Using SevenNet with SevenNet-l3i5, I looked for the biaxial strain in the (001) plane at which the mean nearest-neighbour distance of Ta3NbC4 (Pm-3m) came to 2.236 Å, allowing a deviation of 0.001 Å. Runs were possible at 0, +0.8, +1.6 and +2.4 % and at no other settings.

The first run, at 0 %, gave 2.243 Å. The result from the first run, made at an end setting, was too high. Because no setting existed past that end, the search could only continue in one direction, and +1.6 % gave 2.228 Å.

A straight line through the last two runs reached the target at about +0.75 %. The nearest available setting was +0.8 %, which gave 2.236 Å. The result was within the tolerance, which ended the search after three runs.

Below is the full list of runs, in the same order as they were made.

```
strain (%)	mean nearest-neighbour distance (Å)
0	2.243
1.6	2.228
0.8	2.236
```